Finding the right strain along [010] under uniaxial stress for a chosen uniaxial stress in ZrHfTi2Si4Ge4 (C222)

The goal is a uniaxial stress of -4.84 GPa for ZrHfTi2Si4Ge4 (C222), give or take 0.50 GPa. The question is what strain along [010] under uniaxial stress gets there. We use r2SCAN calculations in VASP to find out. Runs were possible at a fixed set of settings only. These were -1.5, -0.75, +0.75 and +1.5 %.

At +0.75 %, the calculation gives 2.43 GPa. The current value is too high. Here the physics helps, since more stretching needs more tensile stress. The next setting is therefore -0.75 %. It gives -2.45 GPa. A linear estimate from the last two results points to about -1.48 %. We run the closest setting, -1.5 %, and get -5.12 GPa. That is within the tolerance, and the search ends.

Here are all the runs from this search, in the order they were carried out.

| strain (%) | uniaxial stress (GPa) |
|---|---|
| 0.75 | 2.43 |
| -0.75 | -2.45 |
| -1.5 | -5.12 |